At which biaxial strain in the (100) plane does the mean nearest-neighbour distance of Cd4TeSe3 (Cm) come to 2.657 Å, within 0.002 Å? Calculations with Stillinger-Weber, performed in LAMMPS 22 Jul 2025, are used to answer this. Calculations are available only at the following settings: -1.2, 0, +1.2 and +2.4 %.

The starting point is -1.2 %. The result there is 2.626 Å. The value so far is too low. Since stretching a crystal usually moves its atoms apart, the next run uses +1.2 %, which gives 2.649 Å. The linear estimate based on the last two runs is approximately +2.0 %. The closest setting that can be used is +2.4 %, and it yields 2.656 Å. This is within the tolerance of the target, and the search ends.